**A screen of crystals that contain niobium by density of states near the Fermi level**

Using SOGGA in VASP, we calculate the density of states near the Fermi level of 10 crystals that contain niobium one by one until one reaches 0.485 states/eV per atom, within 0.040 states/eV per atom.

For all candidates the mean atomic mass is known beforehand. The table below gives it.

| candidate | mean atomic mass (u) |
|---|---|
| Nb6AlSnC2 (Fm-3m) | 73 |
| TaNb3 (Fm-3m) | 115 |
| Nb3B2 (P4/mbm) | 60 |
| NbSi (Cmcm) | 60 |
| ZrNb3C4 (Cmmm) | 52 |
| NbCu6Mo (P4/mmm) | 71 |
| ZrNb2CN2 (Imm2) | 53 |
| Nb3Ru (Fm-3m) | 95 |
| Nb4CN2 (I-4m2) | 59 |
| NbAl6Mo (P4/mmm) | 44 |

For crystals that contain niobium, previous results suggest a simple guide: where the mean atomic mass is higher, the density of states near the Fermi level is mostly higher as well. The candidates are picked with this in mind. We begin with ZrNb3C4. Its density of states near the Fermi level comes out as 0.346 states/eV per atom. Since the result lies below the target, we turn to a crystal with a higher mean atomic mass. This is Nb4CN2, at 59 u, and it gives 0.460 states/eV per atom. The search ends with this crystal, after two runs.